The task is to find the biaxial strain in the (0001) plane at which the mean nearest-neighbour distance of AlGa2N3 (P3m1) reaches 1.9314 Å, within 0.0009 Å. Each run is a PBEsol calculation in VASP. Runs are available only at the following settings: 0, +1, +2 and +3 %.

The search starts at 0 %, where the result is 1.9176 Å. +1 % is chosen next because the value is too low and stretching a crystal usually moves its atoms apart. The calculation returns 1.9257 Å. Drawing a straight line through the last two results puts the target near +1.7 %. The next run uses +2 % and gives 1.9313 Å. The target of 1.9314 Å is met within the tolerance after three runs.